Determination of the biaxial strain in the (0001) plane at which Ag (P6_3/mmc) attains a target volume per atom

The question addressed was at which biaxial strain in the (0001) plane the volume per atom of Ag (P6_3/mmc) attains 17.18 Å³, within 0.04 Å³. It was answered by PBEsol calculations performed with VASP 6.6.1. Only the settings -1.2, 0, +1.2 and +2.4 % can be used for the runs.

Initially, -1.2 % was used, and 16.43 Å³ was obtained. So far the result is too low. It is known that stretching a crystal usually gives it more volume. Accordingly, +1.2 % is chosen as the next setting, and 16.90 Å³ is obtained. The last two results, joined by a straight line, place the target at about +2.6 %. At +2.4 %, the nearest setting available, 17.15 Å³ was obtained. The target of 17.18 Å³ is thus met within the tolerance, and the search is ended after three runs.